# Finding the biaxial strain in the (001) plane that gives TaAlSiGeO8 (I-4m2) a chosen minimum direct gap

For TaAlSiGeO8 (I-4m2), we search for the biaxial strain in the (001) plane that brings the minimum direct gap to 4.661 eV, allowing a deviation of 0.005 eV. All runs use r2SCAN in VASP. Only the following settings are available for runs: -0.5, 0, +0.5 and +1 %.

We begin at 0 % and obtain 4.728 eV. The first value lies above the target. To learn which way to move, we add a run at +1 %, giving 4.659 eV. We have reached the target of 4.661 eV within the tolerance, which ends the search. Interpolated between the runs, the value would equal 4.661 eV at roughly +0.971 %.